Screening films with (001) faces for a prescribed maximum atomic spin moment

The question to be answered is which of 8 films with (001) faces has a maximum atomic spin moment of 0.944 μB, within 0.070 μB. The maximum atomic spin moment is calculated for one candidate at a time with revPBE in GPAW 26.7.0. Before the values were computed, the structures were relaxed with PBEsol.

Earlier calculations provide the density of states near the Fermi level for every candidate, as given in the following table.

| candidate | crystal structure | film | DOS within 0.2 eV of the Fermi level (states/eV per atom) |
|---|---|---|---|
| Fe2As(001) | P4/nmm | 5.8 Å | 0.71 |
| MnFe3B4(001) | – | 8 Å, Mn at the surface | 0.60 |
| Fe3NiB4(001) | – | 8 Å, Ni at the surface | 0.65 |
| VO2(001) | P4_2/mnm | 7.0 Å | 0.44 |
| Fe3CoB4(001) | – | 8 Å, Co at the surface | 0.68 |
| LiCu2F5(001) | Cmcm | 4.9 Å | 0.61 |
| Cd3Fe2O5(001) | – | 12 Å, Fe at the surface | 0.84 |
| FeB(001) | – | 8 Å, Fe at the surface | 0.63 |

For films with (001) faces, earlier results indicate that the maximum atomic spin moment is mostly larger where the density of states near the Fermi level is higher. This trend is used in choosing the next candidate.

For Fe3CoB4(001), taken first, the maximum atomic spin moment comes out as 1.798 μB. A value above the target calls for a crystal with a lower density of states near the Fermi level. The choice falls on MnFe3B4(001) (0.60 states/eV per atom), which yields 2.608 μB. The rule of thumb is not followed by MnFe3B4(001), whose result lies further from the target. Factors other than the density of states near the Fermi level must therefore play a part, and the search is continued. As the result is too high, VO2(001) is taken next, its density of states near the Fermi level of 0.44 states/eV per atom being lower. The calculation gives 0.928 μB. The target of 0.944 μB is met by VO2(001), for which 0.928 μB is obtained. In all, three runs were needed.